Question: at which biaxial strain in the (001) plane does the minimum direct gap of K2NaCl3 (I4/mmm) reach 5.13 eV, within 0.01 eV? I answer it with PBE+D3(BJ) calculations in VASP. The settings available to me are -3, -2, -1 and 0 %, and no others.

At 0 % the first run gives 5.02 eV. The first run already sat at an end of the available settings and gave a value that is too low. Only one direction is left to try. I took -1 %, which gives 5.08 eV. Drawing a straight line through the last two results, I expect the target near -1.8 %. I run the closest setting, -2 %, and get 5.14 eV. That is within the tolerance, so I stop here after three runs.